### Tuning the film height of TaS2 (single layer) by varying the biaxial strain in its plane

For TaS2 (single layer), which biaxial strain in its plane gives a film height of 3.08 Å, to within 0.01 Å? Calculations with PBEsol, run in GPAW 26.7.0, will tell us. Calculations can only be run at the following settings: 0, +1, +2 and +4 %.

A first run at 0 % yields 3.12 Å. At the extreme setting the value is too high. With no setting further out to try, the search has to continue on the opposite side, and +1 % is the next candidate. Its result is 3.10 Å. A linear estimate from the last two runs puts the target at about +2.0 %. The nearest setting we can use is +2 %, giving 3.08 Å. That is within the tolerance, so the search finishes after three runs.